How the pressure changes the mean nearest-neighbour distance of Pt2Si (P6_3/mmc)

Our task concerns Pt2Si (P6_3/mmc). We look for the pressure at which its mean nearest-neighbour distance is 2.5085 Å, within 0.0009 Å. The calculations use PBE and run in VASP. Keep in mind that only a few settings are available. They are 0, 3, 6 and 12 GPa.

Our starting point is 0 GPa. There the calculation gives 2.5156 Å.

The current value is too high. Here the physics helps, since pressure usually brings the atoms closer together. The next setting is therefore 6 GPa. It gives 2.5048 Å.

From the last two runs, a linear estimate gives about 3.9 GPa. The nearest available setting is 3 GPa. It yields 2.5090 Å.

This is within the tolerance. So the search stops here.